The question for SrWO4 (I4_1/a) is which biaxial strain in the (001) plane gives a minimum direct gap of 4.47 eV within 0.01 eV. Runs with PBEsol in VASP settle it. Only the settings -4.5, -3, -1.5 and 0 % can be computed, and the search is restricted to them.

Starting from 0 %, the calculation returns 4.34 eV.

Run one was made at the edge of the available settings. Its value was too low, which leaves settings on one side only. Setting -1.5 % comes next and gives 4.37 eV.

Right direction, not far enough: we move on to -4.5 % and obtain 4.47 eV.

With this, the target is met and the search is complete.

Every run described above appears in the following table, in order of execution.

| strain (%) | minimum direct gap (eV) |
|---|---|
| 0 | 4.34 |
| -1.5 | 4.37 |
| -4.5 | 4.47 |